**Search among crystals that contain gallium for a crystal with a given elastic constant C11**

Candidates from 13 crystals that contain gallium are calculated one by one with r2SCAN+D3(BJ) in VASP 6.6.1 until one has an elastic constant C11 of 113.5 GPa within 2.0 GPa.

The mean nearest-neighbour distance of each candidate, known from earlier calculations, is listed below.

| candidate | structure | mean nearest-neighbour distance (Å) |
|---|---|---|
| Ga2TeSe | P3m1 | 2.496 |
| GaInS2 | P-6m2 | 2.428 |
| GaN | wurtzite | 1.944 |
| Ga4TeSeS2 | P3m1 | 2.428 |
| GaP | zinc blende | 2.350 |
| GaInTe2 | P-6m2 | 2.681 |
| Al3GaSb2P2 | P-4m2 | 2.480 |
| Ga2Au | antifluorite | 2.626 |
| AlGaInAs3 | P3m1 | 2.470 |
| GaInSe2 | R3m | 2.555 |
| GaInAs2 | P3m1 | 2.494 |
| Ga2TeSe | P6_3mc | 2.495 |
| GaInSe2 | P-6m2 | 2.539 |

The choice uses the trend found earlier for crystals that contain gallium: a larger mean nearest-neighbour distance mostly comes with a lower elastic constant C11.

The first candidate, GaN, gives 373.2 GPa. Since the result is too high, we turn to a larger mean nearest-neighbour distance and take GaInSe2 (P-6m2) (2.539 Å). It gives 84.9 GPa. The straight line through the last two results reaches the target near a mean nearest-neighbour distance of 2.480 Å. The nearest candidate left is Al3GaSb2P2 (2.480 Å), with 137.7 GPa. A straight line through the last two points gives a mean nearest-neighbour distance of about 2.507 Å. We take Ga2TeSe (P3m1), whose mean nearest-neighbour distance of 2.496 Å is nearest among those left, and obtain 89.8 GPa. Since the result is too low, we turn to a smaller mean nearest-neighbour distance and take GaInAs2 (2.494 Å). It gives 113.3 GPa. This crystal matches the target of 113.5 GPa within tolerance and is the one sought, found after five runs.